Goal: among 11 crystals that contain antimony, find one whose elastic constant C11 is 88.4 GPa within 1.0 GPa. Calculations use MACE-MPA-0 in MACE 0.3.16, one crystal at a time. Earlier calculations provide the following values of mean nearest-neighbour distance for the candidates.

```
candidate	structure	mean nearest-neighbour distance (Å)
PtSb2	Pa-3	2.7161
GaIn2SbAs2	I-4m2	2.6447
Al4Sb3P	P-43m	2.5214
InBSbN	R3m	1.8884
Mn2Cu2SbAs	P4mm	2.6248
AlGaIn2Sb4	P-4m2	2.7392
AlGa2InSb4	P3m1	2.7039
Zn3GaAu3Sb	R3m	2.6773
In5B2Sb7	R3m	2.6221
Mg14InSb	P-6m2	3.1606
K2Ca2SbAs	P4mm	3.1636
```

Earlier results show a trend for crystals that contain antimony. A larger mean nearest-neighbour distance usually comes with a lower elastic constant C11. We choose candidates with this in mind.

The search begins with AlGa2InSb4. The result is 79.0 GPa. Too low. Next is In5B2Sb7, whose mean nearest-neighbour distance is smaller, at 2.6221 Å. The result is 67.3 GPa. This breaks the rule of thumb: In5B2Sb7 lands further from the target. The mean nearest-neighbour distance is only a rough guide. The search goes on. Since the result is too low, the next candidate has a smaller mean nearest-neighbour distance: Al4Sb3P, at 2.5214 Å, giving 84.3 GPa. This is too low, so we pick a crystal with a smaller mean nearest-neighbour distance: InBSbN, at 1.8884 Å. It gives 88.8 GPa. This crystal is the one we were looking for.